Searching over the biaxial strain in the (0001) plane to reach a target volume per atom for MgNi2O3 (P-3m1)

The task was to find the biaxial strain in the (0001) plane that brought the volume per atom of MgNi2O3 (P-3m1) to 9.04 Å³, within 0.02 Å³. Each run was a rigid-ion Morse calculation done in LAMMPS. We could only run calculations at -3, -2, -1 and 0 %, so we limited the search to these settings.

Our first run was at 0 %. It gave 9.30 Å³.

We were too high at this stage. Since stretching a crystal usually gives it more volume, we moved to -2 %, on the side that should correct this. That run gave 9.05 Å³. This met the target of 9.04 Å³ within the tolerance, so we stopped.